This search determines the strain along [11-20] under uniaxial stress that brings the transverse strain of Al3B4N7 (R3m) to 0.102 %, within 0.020 %. Calculations use PBEsol and are performed in VASP 6.6.1. Runs are available only at the following settings: -1, -0.5, +0.5 and +1 %.

First run: setting +1 %, result -0.216 %. As a crystal that is stretched in one direction usually shrinks across it, a value that is too low indicates on which side to continue. The next run uses +0.5 % and yields -0.108 %. From a linear estimate the target lies at about -0.47 %. At -0.5 %, the nearest available setting, the value is 0.110 %. The tolerance is met. No further runs are made.